## Finding a target band gap among crystals that contain indium

We look for a crystal with a band gap of 3.28 eV, within 0.09 eV. There are 10 crystals that contain indium to choose from. Each candidate is calculated on its own, with HSE06@PBE in GPAW. We did not relax the structures with the same method. The relaxation was done before, with PBEsol.

We already know the mean atomic mass of all candidates. The table gives it.

```
candidate    structure  mean atomic mass (u)
RbInBr4         P2_1/c                    87
AlIn3O6             R3                    47
AlIn5N6           P31m                    57
In2SiGeO7           Cm                    40
Ga4InAs5           I-4                    77
Al2In2AsP3        Pmm2                    56
Ga4In2As3P3         P1                    69
Ga5InAs2P4          Cm                    61
ZnIn2S4         spinel                    60
Al3InN4             Pm                    31
```

We use a trend from earlier results. In crystals that contain indium, a higher mean atomic mass usually comes with a smaller band gap.

1. The first candidate is Ga4In2As3P3. The calculation gives 1.43 eV.
2. Too low. We move to a lower mean atomic mass and choose In2SiGeO7, whose mean atomic mass is 40 u. The result is 4.24 eV.
3. A straight line through the last two results reaches the target at a mean atomic mass of about 50 u. The nearest remaining candidate is AlIn3O6, with 47 u. We get 3.35 eV.

AlIn3O6 meets the target with 3.35 eV. We needed three runs in total.